### Finding the biaxial strain in the (0001) plane that gives Ni4Pt (R-3m) its desired strain normal to the plane

Calculations with PET-OMat-S, performed in UPET, are used to locate the biaxial strain in the (0001) plane at which Ni4Pt (R-3m) has a strain normal to the plane of 1.4 %, within 0.1 %. Within this study, a crystal can be computed at -2, -1, +1 and +2 % only.

Starting at -1 % gives a value of 0.7 %.

It is well established that a crystal that is stretched in a plane usually gets thinner across it. As the current result was too low, the setting -2 % was the sensible next choice, and it returned 1.4 %. The value is acceptably close to 1.4 %, and no further runs are required.